The aim here is to find the biaxial strain in the (100) plane that gives SrRuO3 (C2/m) a density of 5.984 g/cm³, within 0.005 g/cm³. I ran the calculations with MACE-MPA-0 in MACE. The settings are limited to -2, -1, 0, +1 and +2 %, so any run has to use one of them.

I began with a run at 0 % and got 5.937 g/cm³.

The current value is too low. Stretching a crystal usually lowers its density, so I chose -1 % as the next setting. It gave 5.959 g/cm³.

Drawing a straight line through the last two results, I expected the target near -2.1 %. The closest setting I could use was -2 %, which gave 5.984 g/cm³.

Since this lies within the tolerance, no further runs were needed. The search took three runs in total.